### Searching among crystals of space group Cm for a wanted formation energy

Calculations with PBEsol in VASP are used to identify which of 16 crystals of space group Cm reaches a formation energy of −0.75 eV/atom, within 0.05 eV/atom, by taking the candidates one at a time. Before the search begins, it helps to recall the mean nearest-neighbour distance of each candidate, which earlier calculations have already provided. These values are given in the following table.

```
candidate      mean nearest-neighbour distance (Å)
Al6GaAs6N                                    2.296
Co3Ni3Sn4S4                                  2.289
Nb3VC2N2                                     2.145
MnCdTe2                                      2.704
Hg5PbSe4S2                                   2.610
MnZnO2                                       1.971
Zn3CdO4                                      1.996
TaNbBiAs                                     2.655
AlGaSbAs                                     2.509
Al2GaIn5Sb8                                  2.920
Ga5As2P3                                     2.371
ZnPb4SeS4                                    2.607
Sc4In3N7                                     2.233
MnHgSeS                                      2.419
Cd3Hg3Te3SeS2                                2.620
Zn2CdO3                                      2.001
```

The choice of candidates is guided by what earlier results show for crystals of space group Cm, namely that those with a larger mean nearest-neighbour distance mostly have a higher formation energy. We start with Cd3Hg3Te3SeS2, for which the calculation gives −0.27 eV/atom. Being above the target, the result points toward a smaller mean nearest-neighbour distance, so we calculate Al6GaAs6N (2.296 Å) and find −0.45 eV/atom. That result is too high, so a crystal with a smaller mean nearest-neighbour distance comes next: Nb3VC2N2, whose mean nearest-neighbour distance is 2.145 Å. It gives −0.77 eV/atom. With that, the search is over, since this crystal matches the target within the tolerance after three runs.